So, for ScAlN2 (P4/mmm): which strain along [100] under uniaxial stress brings its maximum zone-centre phonon frequency without LO shift to 611.06 cm⁻¹, to within 0.70 cm⁻¹? We'll work it out with RPBE, using VASP. The runs are limited to -2, -1, 0, +1 and +2 %, with nothing in between.

First try: -1 %, which gives 600.43 cm⁻¹. We're under the target. To see which way things go, we try -2 %, and that gives 596.95 cm⁻¹. A linear estimate based on the last two runs says about +2.1 %. The nearest setting we have is +2 %, giving 611.23 cm⁻¹. This is close enough to 611.06 cm⁻¹, within the tolerance, so the search is done after three runs.

Putting all of those runs in one place, in order, gives the following table.

```json
[
  {"strain (%)": -1, "max. phonon at Γ, no LO shift (cm⁻¹)": 600.43},
  {"strain (%)": -2, "max. phonon at Γ, no LO shift (cm⁻¹)": 596.95},
  {"strain (%)": 2, "max. phonon at Γ, no LO shift (cm⁻¹)": 611.23}
]
```